**Finding the pressure that gives Si2GeSnC2 (Imm2) a chosen lattice parameter a**

The question here is at which pressure the lattice parameter a of Si2GeSnC2 (Imm2) reaches 3.21 Å, within 0.01 Å. I answered it with PBEsol calculations in VASP 6.6.1. The set of possible settings is 0, 3, 6 and 9 GPa, and no others can be run.

The search begins at 6 GPa. Here the result is 3.16 Å. So far the result is too low. Since pressure usually shortens the lattice parameters, the next setting should be 0 GPa. The run with 0 GPa gives 3.20 Å. The result matches 3.21 Å within the tolerance. So the search stops after two runs.